Adjusting the pressure to set the minimum direct gap of ScAgF4 (P4/mmm)

The task here is to find the pressure at which the minimum direct gap of ScAgF4 (P4/mmm) comes to 3.962 eV, within 0.020 eV. We answer it by calculation with r2SCANh in VASP. The crystal structures had been relaxed beforehand with another method, PBEsol. Calculations are available only at the following settings: 0, 4, 8 and 16 GPa.

The search starts at 0 GPa, where the calculation gives 4.086 eV.

The first run used a setting at one end of the available range, and its value came out too high. Only the settings on one side of it therefore remain, and the next is 4 GPa, which gives 3.973 eV. With this result inside the tolerance, the search is complete. It took two runs.